### Setting the in-plane stress of Si5Sn (I-4m2) by varying the biaxial strain in the (001) plane

The question is this. At which biaxial strain in the (001) plane does the in-plane stress of Si5Sn (I-4m2) reach 2.4 GPa, within 0.5 GPa? Calculations with r2SCAN in VASP will answer it. The choice of setting is limited. A run can be made at -3, -1.5, +1.5 and +3 % only.

The search starts at +3 %, which gives 4.3 GPa.

The current value is too high. We recall that more stretching needs more tensile stress. This points to +1.5 % as the next setting, and the calculation gives 2.2 GPa.

This lies within the tolerance of the target, so the search ends.

An interpolation between the runs places the exact value of 2.4 GPa at about +1.64 %.